The goal is to find the biaxial strain in the (0001) plane that gives WMoS4 (P-6m2) an in-plane stress of 2.67 GPa, within 0.60 GPa. Calculations with PBE+D3(BJ) in VASP are used for this. We were limited to runs at -2, -1, +1 and +2 %.

The first calculation is at +2 %. The result is 5.46 GPa. So far the result is too high. Since more stretching needs more tensile stress, the next setting should be -1 %. The run with -1 % gives -3.05 GPa.

A linear estimate from the last two runs puts the target near +1.0 %. The closest setting I can use is +1 %. The result there is 2.83 GPa. This value is close enough to 2.67 GPa. No further runs are needed.

The table below lists all runs described above, in the order they were made.

\begin{tabular}{lr}
\hline
strain (\%) & in-plane stress (GPa) \\
\hline
2 & 5.46 \\
-1 & -3.05 \\
1 & 2.83 \\
\hline
\end{tabular}